Point defects in crystals that contain iron screened for a target change in volume per atom

Calculations with PET-MAD-S 1.6 in UPET 0.3.1 are used to search 11 point defects in crystals that contain iron. The target is a change in volume per atom of -1.188 %, with a tolerance of 0.200 %. One candidate is calculated at a time. For each candidate, the distance to the site's neighbours has already been calculated. We collect these values here.

\begin{tabular}{lrrr}
\hline
candidate & crystal structure & defect & mean distance to neighbours (Å) \\
\hline
LaFe4P12 & Im-3 & 12.5\% Al & 2.46 \\
LiFeP & P4/nmm & 25\% Sb & 2.47 \\
Zr6FeTe2 & P-62m & Br-doped, cell of 27 atoms & 2.99 \\
TiFe2Sn & Heusler & 12.5\% Al & 2.54 \\
FeSi & CsCl type & Sb-doped, cell of 32 atoms & 2.45 \\
MnFeNi & P3m1 & 25\% Cr & 2.45 \\
Be5Al4Fe2 & C2/m & Zn-doped, cell of 33 atoms & 2.27 \\
FeTe2 & Pnnm & Sb-doped, cell of 24 atoms & 2.59 \\
HfCrFe2 & P4/mmm & 25\% Zr & 2.81 \\
Zr2Fe & I4/mcm & Mn-doped, cell of 24 atoms & 2.74 \\
VAlFe2 & Immm & 25\% Zn, +2\% biaxial strain in the (110) plane & 2.53 \\
\hline
\end{tabular}

For point defects in crystals that contain iron, earlier results indicate that the distance to the site's neighbours and the change in volume per atom tend to move in opposite directions. This informs which candidate to try.

The search starts with Zn-doped Be5Al4Fe2, which gives 1.850 %.

The result lies above the target. We therefore turn to a crystal with a larger distance to the site's neighbours: LaFe4P12 with 12.5% Al, at 2.46 Å. Its value is 2.413 %.

The rule of thumb fails for LaFe4P12 with 12.5% Al. Its result lies further from the target. So the distance to the site's neighbours is only a partial guide, and the search continues. Since that is too high, we pick a crystal with a larger distance to the site's neighbours, namely Mn-doped Zr2Fe at 2.74 Å. It gives 0.202 %.

A straight line through the last two results puts the target at a distance to the site's neighbours of about 2.92 Å. Of the remaining candidates, Br-doped Zr6FeTe2 comes nearest, at 2.99 Å. It gives -0.989 %.

The search is complete after four runs. This is the crystal sought.